### Finding a crystal with a given effective electron mass among crystals that contain tin

The question is which of 13 crystals that contain tin has an effective electron mass of 0.32 mₑ, within 0.02 mₑ. It is answered by calculating the effective electron mass of the candidates one by one, with revPBE in GPAW. A different method, PBEsol, had been used to relax the crystal structures before these calculations were made.

The band gap of each candidate is known from earlier calculations and is listed in the following table.

```
candidate   structure  band gap (eV)
Si4GeSnN8          Pm            2.8
SiSn3O8          Immm            1.6
Ge2SnC3            Cc            1.4
TiSnPb2O6        I4mm            2.5
Si5Sn3          P-43m            0.6
Zn2GeSnO6          R3            1.4
Ca2ZrSnO6        Pmm2            2.6
SiGe3Sn2N8         Pm            1.5
Ba3SnS5        I4/mcm            1.7
TiSnPb2O6        P4mm            1.7
Cd2GeSnO6          R3            0.8
SnSiO4          F-43m            3.0
SnO2           P3_221            1.9
```

The choice of candidates can be guided by earlier results for crystals that contain tin. In those, the effective electron mass was mostly larger when the band gap was larger. First, Ca2ZrSnO6 is calculated, and a value of 0.41 mₑ is found. The value is too high. The next candidate is therefore TiSnPb2O6 (I4mm), whose band gap of 2.5 eV is smaller, and 0.33 mₑ is found for it. This crystal is therefore the one that was looked for, and the search is complete.